# Search for a target band gap among crystals of space group C2/m

Among 11 crystals of space group C2/m, a crystal with a band gap within 0.200 eV of 4.461 eV is sought. Each candidate is calculated in turn with BLYP, using Quantum ESPRESSO 7.5. All calculations start from structures relaxed with r2SCAN. The mean atomic mass of each candidate is already known and is listed below.

| candidate | mean atomic mass (u) |
|---|---|
| AlGa2Ag3O6 | 48.8 |
| Cd2GeSn2O8 | 51.0 |
| Hf5TiC2N4 | 85.0 |
| Pd3Bi2Se2 | 127.9 |
| Sc5InN6 | 35.3 |
| K2MoO4 | 34.0 |
| TaNb4As5 | 92.7 |
| K2WO4 | 46.6 |
| Hf8C3N3 | 107.6 |
| ZrTiSn2S8 | 52.7 |
| TaNb4N5 | 62.3 |

The choice is guided by earlier results for crystals of space group C2/m, in which a higher mean atomic mass mostly coincides with a smaller band gap.

The search begins with Hf8C3N3. Its band gap is 0.000 eV.

Being below the target, this calls for a lower mean atomic mass. K2MoO4, at 34.0 u, gives 4.336 eV.

This crystal satisfies the tolerance and is the one looked for, and the search concludes after two runs.